Calculations with PBEsol in GPAW 26.7.0 are run on one candidate at a time to find which of 11 crystals of space group Cm that contain oxygen has a minimum direct gap of 0.924 eV, within 0.100 eV. Earlier calculations supply the formation energy for the candidates, tabulated here.

| candidate | formation energy (eV/atom) |
|---|---|
| ZrHfTi2O8 | -3.29 |
| WMo2TeO12 | -1.74 |
| Lu2HfSiO7 | -3.32 |
| LaLu3Y2O9 | -3.54 |
| Zn3In2GeO8 | -1.58 |
| La3Al3N2O6 | -2.57 |
| Zn2GeO3 | -1.27 |
| Ba3TiAl2O8 | -2.83 |
| Zn3SnO4 | -1.28 |
| Mg2Al3InO8 | -2.65 |
| In2GeSnO7 | -1.62 |

In crystals of space group Cm that contain oxygen, as earlier results show, a smaller minimum direct gap mostly accompanies a higher formation energy. The search uses this as a guide.

1. First comes ZrHfTi2O8. Its minimum direct gap is 3.407 eV.
2. The last result is too high, so a crystal with a higher formation energy comes next: Zn3In2GeO8, at -1.58 eV/atom. It gives 0.959 eV.

That matches the target of 0.924 eV within the tolerance, so this is the crystal looked for, found after two runs.